**Search among crystals that contain selenium by minimum direct gap**

Using PySCF and HSE06, the minimum direct gap of 13 crystals that contain selenium is calculated one candidate at a time until a value of 3.1 eV within 0.1 eV is found. All structures had previously been relaxed using PBE+D3(BJ).

Each candidate is listed below with its known mean atomic mass.

| candidate | mean atomic mass (u) |
|---|---|
| Al2SeS (P3m1) | 41.25 |
| Ga3InSe4 (P3m1) | 79.98 |
| SnSe2 (P6_3mc) | 92.22 |
| In2SeS (P-3m1) | 85.17 |
| MoSeS (P-6m2) | 68.99 |
| SiSeS (P3m1) | 46.37 |
| SnSeS (I2_12_12_1) | 76.58 |
| BiSbTe2Se (R3m) | 132.98 |
| HfSe2 (CdI2 type) | 112.14 |
| Al2SeS (P-6m2) | 41.25 |
| WMoSe2S2 (P3m1) | 83.64 |
| ZrSe2 (CdI2 type) | 83.06 |
| ZrSeS (P3m1) | 67.42 |

Earlier results for crystals that contain selenium show that those with a higher mean atomic mass mostly have a smaller minimum direct gap. For crystals that contain selenium, this is used to guide the choice.

A value of 2.3 eV is calculated for the first candidate, SiSeS. As the last value lies below the target, Al2SeS (P3m1), with a lower mean atomic mass of 41.25 u, follows. It yields 3.2 eV. This result is close enough to 3.1 eV, and the crystal is taken as the one sought. In total, two runs were made.